For VW2 (Fmmm), I want to know at which biaxial strain in the (001) plane the mean nearest-neighbour distance equals 2.637 Å to within 0.001 Å. I run VASP 6.6.1 with PBEsol at a series of settings to find out. My runs are restricted to -1.6, -0.8, 0, +0.8 and +1.6 %.

At 0 % I get 2.626 Å. The value is below the target, and with a single point I cannot tell which way to move. I tried -0.8 % next and got 2.632 Å. On a linear estimate through the last two runs, the target lies at about -1.47 %. I used -1.6 %, the nearest available, and obtained 2.638 Å. This result lies within the tolerance, and I ended the search at this point.